We want the Poisson's ratio of TiH2 (I4/mmm) to equal 0.4310, within 0.0010. The setting we vary is the pressure. Each run is a PET-OMAD-S calculation in UPET. Only the following settings can be chosen for a run: 0, 3, 6, 9 and 12 GPa.

Let us start with 0 GPa. The result is 0.4378. The first run sat at one end of the range of settings, and its result came out too high. That leaves settings on one side only. The next run, at 6 GPa, gives 0.4315. The result is close enough to the target of 0.4310. We can stop the search now.